Which biaxial strain in the (0001) plane brings the mean nearest-neighbour distance of Bi3Se4 (R-3m) to 2.9171 Å within 0.0007 Å? rev-vdW-DF2 runs in VASP decide it. Runs are possible only at -3, -2, -1 and 0 %.

Start at 0 %, giving 2.9298 Å. Stretching a crystal usually moves its atoms apart. With the value too high, this points to -1 %, which gives 2.9224 Å.

A straight line through the last two runs reaches the target near -1.7 %. The nearest available setting is -2 %, which gives 2.9169 Å. This lies within tolerance. No further runs are needed.